Calculations with HSE06@PBE in GPAW 26.7.0 are run on one candidate at a time to find which of 14 sheets that contain selenium has an electron affinity of 2.562 eV, within 0.090 eV. Structural relaxation was done in a separate, earlier step with PBEsol, and the values here were computed on the resulting structures.

For each candidate, the band gap is already available from earlier calculations and is collected in the table that follows.

```
candidate	band gap (eV)
SnSe2	1.4
Pt2Se3S	2.0
Pb4SeS3	2.1
ZrHf2Se4S2	1.4
HfSn3Se6S2	0.9
Zr2SeS3	1.7
BiSb3Te2Se2S2	1.1
Pb4Se3S	1.7
Hf3Se5S	1.7
W3MoSe8	2.1
MgBi2Se4	1.3
Zr3PtSe8	1.0
MgIn2Se4	1.7
Bi6Te6Se2S	1.4
```

Among sheets that contain selenium, earlier results indicate that a larger band gap mostly goes with a smaller electron affinity, so the search was steered by the band gap of each candidate.

The search begins with MgBi2Se4, and the calculation gives 4.040 eV. Since the value lies above the target, the search moves to a larger band gap and takes Pt2Se3S (2.0 eV), which yields 4.215 eV. With Pt2Se3S, the result moved the wrong way despite the rule of thumb, so other factors besides the band gap play a part. The search is continued. To bring the value down, the search turns to Pb4SeS3, which has a larger band gap of 2.1 eV. Its result is 2.622 eV. This crystal is therefore the one the search was looking for, found after three runs.